### Identification of a crystal with a specified density among crystals of space group P4mm

From a set of 11 crystals of space group P4mm, a crystal with a density of 5.8 g/cm³, allowing a deviation of 0.2 g/cm³, is to be found. Each candidate is calculated individually in VASP at the PBE level. The mean atomic mass of each candidate is already known and is listed in the following table.

```
candidate  mean atomic mass (u)
GaInO                     66.85
Ca4Si3N                   32.32
CrSbC3                    41.96
GeSnTe3                  114.83
LuW3B                    147.46
PdGe3                     81.08
TiPdBr3                   78.80
NaRuS3                    44.05
ScSn3Se                   96.01
Nb2SnTe3                 114.55
ScSiTe3                   91.17
```

Candidates are selected using a trend found in earlier results for crystals of space group P4mm: those with a higher mean atomic mass mostly have a higher density.

1. As the first candidate, TiPdBr3 is calculated, and its density comes out as 4.3 g/cm³.
2. The last result falls short of the target. A candidate with a higher mean atomic mass is therefore calculated: ScSn3Se (96.01 u), which yields 5.7 g/cm³.

The target is thereby met within the tolerance, and this crystal is taken as the one looked for.